### Selecting among crystals that contain zinc by their formation energies

This search targets a formation energy of -0.542 eV/atom (within 0.040 eV/atom) among 8 crystals that contain zinc. I calculate candidates one by one with rev-vdW-DF2 in VASP 6.6.1. Below, the candidates are listed with their mean atomic mass, which is already known.

\begin{tabular}{lrr}
\hline
candidate & structure & mean atomic mass (u) \\
\hline
ZnBi2Te4 & R-3m & 142 \\
ZnPbSeS & R3m & 96 \\
Zn2SnTe2Se & P3m1 & 97 \\
MgZn3O4 & Cm & 36 \\
ZnPbSeS & P6\_3mc & 96 \\
ZnGeO2 & Cmc2\_1 & 43 \\
ZnCd2SnO4 & I4mm & 59 \\
ZnCdTe2 & P-3m1 & 108 \\
\hline
\end{tabular}

Since earlier results for crystals that contain zinc mostly pair a higher mean atomic mass with a higher formation energy, I use the mean atomic mass to pick which candidate to try.

1. I start with ZnCd2SnO4, whose formation energy comes out as -1.028 eV/atom.
2. Too low. A crystal with a higher mean atomic mass comes next, namely ZnPbSeS (R3m) at 96 u, which gives -0.515 eV/atom.

The value agrees with -0.542 eV/atom within the tolerance, so this crystal is the answer to the search.